### Finding a prescribed band gap within crystals of space group P-4m2

Which of 10 crystals of space group P-4m2 has a band gap of 0.82 eV, to within 0.06 eV? To answer this, the band gap is calculated for one candidate at a time, with PW91 in FLEUR. Before these calculations, the structures were relaxed with PBEsol. The table below gives the mean atomic mass of each candidate, which is known in advance.

| candidate | mean atomic mass (u) |
|---|---|
| GaInSb2 | 107 |
| Ca2Ge3Pb3 | 115 |
| Be2TeSe | 56 |
| Ca2Sn3Pb3 | 132 |
| Al2AsP | 40 |
| ZrHfS4 | 66 |
| Ca2Si3Pb3 | 98 |
| ZnCdTe2 | 108 |
| InAlN2 | 42 |
| SiGeSn2 | 85 |

The choice is guided by earlier results for crystals of space group P-4m2, in which those with a higher mean atomic mass mostly have a smaller band gap.

First, Al2AsP is calculated, giving 1.46 eV. As the result lies above the target, the next choice is Be2TeSe, with a higher mean atomic mass of 56 u. It gives 1.85 eV. Contrary to the rule of thumb, Be2TeSe takes us further from the target. Clearly mean atomic mass is not the only factor, and we continue. As the result lies above the target, the next choice is GaInSb2, with a higher mean atomic mass of 107 u. It gives 0.00 eV. From the last two results, a straight line suggests a mean atomic mass of about 84 u. The remaining candidate closest to this is SiGeSn2 (85 u), giving 0.00 eV. Since the value falls short of the target, the next candidate should have a lower mean atomic mass. This is ZrHfS4, at 66 u, which yields 0.78 eV. This crystal meets the requirement, and the search is complete.